Target for this search: a band gap of 2.786 eV, within 0.100 eV, among 16 crystals of space group I-42m. Candidates are calculated in turn with PBEsol in CP2K 2026.2. From earlier calculations, mean nearest-neighbour distance is already known for each candidate:

```json
[
  {"candidate": "MnCu2SnSe4", "mean nearest-neighbour distance (Å)": 2.45},
  {"candidate": "Rb3NbO8", "mean nearest-neighbour distance (Å)": 1.87},
  {"candidate": "ZnIn2S4", "mean nearest-neighbour distance (Å)": 2.38},
  {"candidate": "Si3Ge4Sn", "mean nearest-neighbour distance (Å)": 2.45},
  {"candidate": "Cu2HgPbTe4", "mean nearest-neighbour distance (Å)": 2.66},
  {"candidate": "CdCu2GeSe4", "mean nearest-neighbour distance (Å)": 2.44},
  {"candidate": "Hf3TiO8", "mean nearest-neighbour distance (Å)": 1.97},
  {"candidate": "ZnCu2GeSe4", "mean nearest-neighbour distance (Å)": 2.41},
  {"candidate": "BaSrZr2O6", "mean nearest-neighbour distance (Å)": 2.23},
  {"candidate": "Cu3SbS4", "mean nearest-neighbour distance (Å)": 2.30},
  {"candidate": "Na3NbO8", "mean nearest-neighbour distance (Å)": 1.77},
  {"candidate": "BaZr2PbO6", "mean nearest-neighbour distance (Å)": 2.24},
  {"candidate": "CdCu2SnSe4", "mean nearest-neighbour distance (Å)": 2.47},
  {"candidate": "Cu2HgSnSe4", "mean nearest-neighbour distance (Å)": 2.47},
  {"candidate": "Rb3NbTe4", "mean nearest-neighbour distance (Å)": 2.99},
  {"candidate": "ZnGa2SiN4", "mean nearest-neighbour distance (Å)": 1.85}
]
```

Guiding the choice is a rule from earlier results for crystals of space group I-42m: as mean nearest-neighbour distance rises, band gap mostly falls. A first calculation on ZnCu2GeSe4 yields 0.000 eV. Too low. Next is Na3NbO8, whose mean nearest-neighbour distance of 1.77 Å is smaller, with a result of 2.725 eV. Being within the tolerance, this crystal concludes the search.